YbSe (rock salt): determination of the biaxial strain in the (001) plane required for a specified density

We require the biaxial strain in the (001) plane that brings the density of YbSe (rock salt) to 8.458 g/cm³ (tolerance 0.020 g/cm³). Runs were made with VASP 6.6.1 at the PBEsol level. The settings that can be calculated are 0, +1, +2 and +3 %. Values in between cannot be run.

The first run, at 0 %, gives 8.604 g/cm³.

With the current result too high, the search moves to +1 %, because stretching a crystal usually lowers its density. The new value is 8.451 g/cm³.

That is close enough to the target, and the search stops at this point.

For exactly 8.458 g/cm³, interpolation between the runs gives a setting of about +0.95 %.